The target is a lattice parameter c of 5.889 Å for TiCu (P4/nmm), within 0.003 Å, and the variable to adjust is the pressure. Each run was a calculation with MACE-MPA-0 in MACE. For this part of the report, the only settings that could be modelled were 0, 1.5, 3, 4.5 and 6 GPa.

At 0 GPa, the first calculation gives 5.958 Å. It is known that pressure usually shortens the lattice parameters. As the result up to this point was too high, this pointed towards 1.5 GPa, which gave 5.940 Å. A straight line through the last two runs reaches the target at about 5.8 GPa. The nearest available setting is 6 GPa, which gives 5.890 Å. Since this is within the tolerance, the search stopped at this point, having taken three runs.